Which of 12 indium vacancies in crystals that contain arsenic has a defect formation energy of 2.41 eV, within 0.08 eV? The defect formation energy is calculated for one candidate at a time, with r2SCAN in VASP 6.6.1.

The outward shift of the neighbours of every candidate is known from earlier calculations. It is listed in the following table.

```
candidate	crystal structure	defect	mean outward shift of neighbours (Å)
In5AsP4	Cm	In vacancy (site 4 of 5), cell of 29 atoms	-0.160
Ga2InAsP2	Cm	In vacancy, cell of 35 atoms	-0.171
In3AsP2	Pmm2	In vacancy (site 1 of 4), cell of 23 atoms	-0.186
AlIn5As6	P3m1	In vacancy (site 4 of 5), cell of 35 atoms	-0.318
Al2In3As2P3	Cm	In vacancy (site 1 of 3), cell of 29 atoms	-0.274
In6Sb5As	P3m1	In vacancy (site 1 of 6), cell of 35 atoms	-0.369
AlIn7Sb2As6	Pm	In vacancy (site 1 of 7), cell of 31 atoms	-0.248
Ga2In3As5	R3m	In vacancy (site 2 of 3), cell of 29 atoms	-0.341
GaIn4Sb3As2	R3m	In vacancy (next to 1 As and 3 Sb), cell of 29 atoms	-0.458
In6AsP5	C222	In vacancy (next to 4 P), cell of 23 atoms	-0.051
AlInSbAs	P3m1	In vacancy (next to 4 As), cell of 35 atoms	-0.193
AlIn2As2P	Imm2	In vacancy, cell of 29 atoms	-0.197
```

For indium vacancies in crystals that contain arsenic, earlier results link a larger outward shift of the neighbours with a higher defect formation energy in most cases. The choice of the next candidate followed this rule. The search starts with the In vacancy in AlIn5As6. The result is 3.78 eV. This lies above the target. A smaller outward shift of the neighbours is needed. The In vacancy in GaIn4Sb3As2 has −0.458 Å and gives 2.43 eV. This crystal is therefore the one sought.